Finding the biaxial strain in the (100) plane at which NiCuO2 (I4_122) reaches a given volume per atom

The question is at which biaxial strain in the (100) plane the volume per atom of NiCuO2 (I4_122) reaches 10.196 Å³, within 0.005 Å³. I answered it with PBEsol calculations in the unnamed plane-wave code. The setup allows runs at 0, +1, +2 and +3 % and at no other settings.

Starting at 0 % gives 10.115 Å³. The value so far is too low. Since stretching a crystal usually gives it more volume, the next run was +1 %, which gave 10.150 Å³. A straight line through the last two runs reaches the target at about +2.3 %. The nearest available setting is +2 %, which gives 10.180 Å³. Drawing a straight line through the last two results puts the target near +2.5 %. I ran the nearest setting, +3 %, and got 10.207 Å³. There is no setting that meets 10.196 Å³ within the tolerance. The results for the neighbouring settings +2 % and +3 % lie on either side of it, and neither is close enough. +3 % is the closer one, at 10.207 Å³. Joining the two results with a straight line gives about +2.6 % for the target.